At which biaxial strain in the (110) plane does the band gap of InF3 (ReO3 type) come to 3.71 eV, within 0.01 eV? Calculations with PBE in ABINIT 10.8.3 answer this. Runs are available only at the following settings: -3, -2, -1 and 0 %.

The search starts at 0 %, which gives 3.58 eV. Since the first value, taken at one end of the available settings, was too low, the remaining candidates all lie on a single side. Next comes −1 %, and it gives 3.63 eV.

A straight line through the last two runs reaches the target at about −2.6 %. The nearest available setting is −3 %, which gives 3.71 eV. This result is close enough to the target of 3.71 eV, and the search stops after three runs.